# Determination of the strain along [001] under uniaxial stress at which Mn2CoPd (P4/mmm) attains a target uniaxial stress

The question addressed was at which strain along [001] under uniaxial stress the uniaxial stress of Mn2CoPd (P4/mmm) attains 2.27 GPa, within 0.30 GPa. It was answered by PBEsol calculations performed with VASP 6.6.1. The accessible settings are restricted to -2, -1, +1 and +2 %, and no runs are possible at any other value.

The search was started at -2 %. The result was -2.69 GPa. So far the result is too low. It is known that more stretching needs more tensile stress. Accordingly, +1 % is chosen as the next setting, and 1.19 GPa is obtained.

A linear estimate from the two most recent runs gives about +1.8 %. Since +2 % is the nearest available setting, it was used. The result was 2.32 GPa. This lies within the tolerance, and the search is ended.